A search over pressure for the wanted static permittivity of SrTiO3 (cubic perovskite)

Which pressure brings the static permittivity of SrTiO3 (cubic perovskite) to 206.4? We accept anything within 20.0. To find out, we run PBEsol in Quantum ESPRESSO 7.5. There are runs at 4, 8, 12 and 16 GPa. Those are the only settings we can use.

Start with 12 GPa. The value comes out at 170.6. Too low. With only one point, the direction is unclear. A second run at 8 GPa gives 269.0. Look at 8 GPa and 12 GPa, which sit next to each other. The target 206.4 falls between their results. But neither one is close enough. Of the two, 12 GPa comes closest, at 170.6. Drawing a line between them, we would hit the target near 10.5 GPa.